Finding a target band gap among crystals that contain caesium

Among 11 crystals that contain caesium, we looked for one with a band gap of 0.95 eV, within 0.10 eV. The band gap was calculated with LDA in ABINIT, candidate by candidate. The crystal structures had been relaxed with PBE before these calculations. Each candidate came with a known mean atomic mass, shown below.

```json
[
  {"candidate": "CsPbF3 (Amm2)", "mean atomic mass (u)": 79.42},
  {"candidate": "CsNaI2 (P-3m1)", "mean atomic mass (u)": 102.42},
  {"candidate": "CsPbBr2Cl (P4/mmm)", "mean atomic mass (u)": 107.07},
  {"candidate": "Cs2ScInF6 (Fm-3m)", "mean atomic mass (u)": 53.96},
  {"candidate": "Cs2Li2SiO4 (P-1)", "mean atomic mass (u)": 41.31},
  {"candidate": "CsKI2 (P-3m1)", "mean atomic mass (u)": 106.45},
  {"candidate": "CsPbF3 (cubic perovskite)", "mean atomic mass (u)": 79.42},
  {"candidate": "CsRbCl2O6 (R3m)", "mean atomic mass (u)": 38.53},
  {"candidate": "Cs2SnPbBr6 (P4/mmm)", "mean atomic mass (u)": 107.12},
  {"candidate": "CsPbF3 (I4/mcm)", "mean atomic mass (u)": 79.42},
  {"candidate": "CsMgCl3 (P6_3/mmc)", "mean atomic mass (u)": 52.71}
]
```

For crystals that contain caesium, earlier data linked mean atomic mass and band gap. A higher mean atomic mass mostly came with a smaller band gap. That guided which candidate we tried.

1. A first calculation on CsPbF3 (I4/mcm) gave a band gap of 2.99 eV.
2. This was too high. We picked CsPbBr2Cl, with a higher mean atomic mass of 107.07 u. The result was 1.65 eV.
3. Too high. The next candidate needed a higher mean atomic mass. Cs2SnPbBr6 had 107.12 u and gave 1.00 eV.

That result lay within the tolerance. This was the crystal looked for, found after three runs.